The question is which of 11 crystals that contain aluminium has a minimum direct gap of 1.04 eV, within 0.07 eV. The minimum direct gap is calculated for one candidate at a time with rev-vdW-DF2 in Quantum ESPRESSO.

Each candidate's formation energy, known from earlier calculations, appears in the following table.

```
candidate  structure  formation energy (eV/atom)
Al2SeS         P-3m1                       −0.87
AlSiPS          P3m1                       −0.58
AlB3PN3         Imm2                       −0.83
AlGeTe3        P-31m                       −0.23
AlTlBr4         C2/m                       −1.20
AlB3As4         Pmm2                        0.42
Al2TeSe        P-3m1                       −0.55
AlB3AsN3        Imm2                       −0.70
AlB3N4          Imm2                       −0.96
InAlN2          Pmma                       −0.24
Al2B2AsN3       Pmm2                       −0.08
```

Earlier results for crystals that contain aluminium show that those with a higher formation energy mostly have a smaller minimum direct gap, and this guides the choice. First in line is AlTlBr4, whose minimum direct gap is 2.89 eV. Too high. Next comes Al2B2AsN3, whose formation energy is higher, at −0.08 eV/atom, and its result is 1.41 eV. The value lies above the target, so the search turns to a higher formation energy and takes AlB3As4, at 0.42 eV/atom. This gives 1.00 eV. Here the search stops, since this crystal meets the target within the tolerance.